The goal is a minimum direct gap of 1.52 eV, with a tolerance of 0.04 eV. We go through 9 crystals that contain aluminium one at a time and calculate the minimum direct gap with SCAN in VASP. A relaxation with PBE precedes these calculations and supplies the crystal structures.

The table below lists the known mean atomic mass for every candidate.

```
candidate   structure  mean atomic mass (u)
Sc4AlIn2N7       Imm2                 38.18
Al2SbAs           R3m                 62.66
Sc2AlGa2N5       I4mm                 32.64
AlGa3In4N8         Pm                 50.47
GaAlSb2           R3m                 85.06
TaNbAl2O8          Cm                 37.98
Sc5Al2N7         R-3m                 26.91
AlInAsP          P3m1                 61.92
AlInO3         I4/mcm                 37.96
```

For crystals that contain aluminium, earlier results indicate that the mean atomic mass and the minimum direct gap mostly move in opposite directions. The search therefore picks candidates by their mean atomic mass.

The search begins with GaAlSb2. Its minimum direct gap comes out at 0.21 eV. The result lies below the target. We move to a lower mean atomic mass and take Al2SbAs (62.66 u), which yields 0.68 eV. Since the value is too low, the next choice is Sc4AlIn2N7, with a lower mean atomic mass of 38.18 u. The calculation returns 1.53 eV. With this result, the crystal matches the target, and the search finishes.